The question was at which pressure the mean nearest-neighbour distance of PtSe2 (CdI2 type) comes to 2.5140 Å, within 0.0006 Å. We answered it with PBE+D3(BJ) calculations in VASP. Calculations are available only at 0, 1, 2 and 3 GPa.

We started at 1 GPa and obtained 2.5219 Å. So far the result is too high. It is known that pressure usually brings the atoms closer together. The search therefore moves to 2 GPa. There the value is 2.5178 Å. From the last two runs, a linear estimate puts the target at about 2.9 GPa. The run at the nearest setting, 3 GPa, yielded 2.5137 Å. This lies within the tolerance of the target value. No further runs are needed.